Matching a chosen volume per atom within crystals that contain cadmium

Which of these 11 crystals that contain cadmium comes to a volume per atom of 13.1 Å³ within 0.7 Å³? Candidates are taken one at a time, with PBEsol calculations in VASP.

Each candidate's mean atomic mass is already on hand and is given in the table below.

```
candidate      structure  mean atomic mass (u)
Cd3P2              P-3m1                  79.8
Mg2CdO3             Immm                  34.8
HfCd3             I4/mmm                 128.9
Mg2Zn2CdTe5           Pm                  93.0
MgCd2Se2S           P3m1                  73.2
InCdPS               R3m                  72.6
Cd2GePbO6             R3                  60.1
CdF2            fluorite                  50.1
Cd4Hg4TeSe4S3        R3m                 112.0
Cd6Te3Se2S          P31m                 103.9
Zn5Cd3O8              Pm                  49.5
```

Earlier results for crystals that contain cadmium show that those with a higher mean atomic mass mostly have a larger volume per atom, which guides the choice here. The first candidate is InCdPS, and its volume per atom comes out as 25.1 Å³. Above target, hence a candidate with a lower mean atomic mass: Mg2CdO3, with 34.8 u, giving 10.7 Å³. By a linear estimate the target sits at a mean atomic mass of about 41.1 u, so the next candidate is Zn5Cd3O8, with 49.5 u, the nearest of those left. Result: 13.4 Å³. That matches the target of 13.1 Å³. Search closed after three runs.